This section looks for the biaxial strain in the (001) plane at which the volume per atom of WSe3 (P4/ncc) comes to 27.395 Å³ (to within 0.030 Å³). The calculations use PBE+D3(BJ) in the unnamed code. Calculations can be run only at the following settings: -3, -2, -1 and 0 %.

Starting at -1 %, we obtain 27.773 Å³.

So far the result is too high. Given that stretching a crystal usually gives it more volume, the setting on the side indicated is -3 %, and it yields 27.376 Å³.

The result falls within the tolerance, so no further runs are needed. In all, two runs were made.

Between the runs, the value should equal 27.395 Å³ exactly at about -2.90 %, by interpolation.